To determine which of 12 crystals that contain strontium has a density of 5.870 g/cm³ (tolerance 0.100 g/cm³), successive HSE06 calculations were performed in the unnamed code, one candidate at a time.

The candidates and their known mean atomic masses are listed in the table below.

```
candidate                  mean atomic mass (u)
SrPbO2 (P-3m1)                            81.70
SrZnO2 (Cmcm)                             46.25
Ba2SrO3 (Cmcm)                            68.38
SrCuAgGe2 (I-4m2)                         80.86
Sr2Ti2O5 (P4/mmm)                         39.00
SrTaO3 (cubic perovskite)                 63.31
Ba3SrNb2O9 (P-3m1)                        55.29
SrO2 (I4/mmm)                             39.87
Sr2MnO3 (Immm)                            46.36
BaSrCu2Ge6 (Amm2)                         78.78
SrCuAuGe2 (I-4m2)                         98.68
SrWS4 (I4_1/a)                            66.62
```

Earlier data for crystals that contain strontium suggest that the mean atomic mass and the density vary together: where the mean atomic mass is higher, the density is mostly higher as well. The choice of candidates followed this pattern. The first candidate, SrWS4, gave a density of 4.155 g/cm³. To raise the value, a candidate with a higher mean atomic mass was selected. SrCuAuGe2, with 98.68 u, gave 8.139 g/cm³. Fitting a straight line to the last two results suggests a mean atomic mass of roughly 80.42 u. SrCuAgGe2, at 80.86 u, is the closest of the candidates left and gave 6.615 g/cm³. Joining the last two results by a straight line gives a mean atomic mass of approximately 72.15 u for the target. The candidate nearest to this, Ba2SrO3 (68.38 u), returned 5.903 g/cm³. As the value lies within the tolerance, this is the crystal sought, found after four runs.